For Nb3AlC2 (P6_3/mmc), the question is which biaxial strain in the (0001) plane gives a mean nearest-neighbour distance of 2.2789 Å within 0.0010 Å. Each run is a PBEsol calculation in the unnamed plane-wave code. The entries for this crystal cover -2, -1, 0, +1 and +2 % and no other settings.

A first calculation at 0 % yields 2.2899 Å. The last result is too high. As stretching a crystal usually moves its atoms apart, the next candidate is -2 %, whose run gives 2.2790 Å. This value is close enough to 2.2789 Å, so no further runs are needed. Total: two runs.